This entry searches for the pressure at which the band gap of SrGeO3 (cubic perovskite) is 0.6 eV, allowing 0.1 eV. MS2 calculations in VASP supply the values. Runs are possible only at the following settings: 0, 5, 10 and 15 GPa.

At 0 GPa the result is 0.3 eV. The starting point was the extreme setting, and the value it produced was too low. Because no setting lies further out, the remaining candidates are all on one side. Running 5 GPa gives 0.6 eV. This lies within the tolerance of the target, so the search ends here.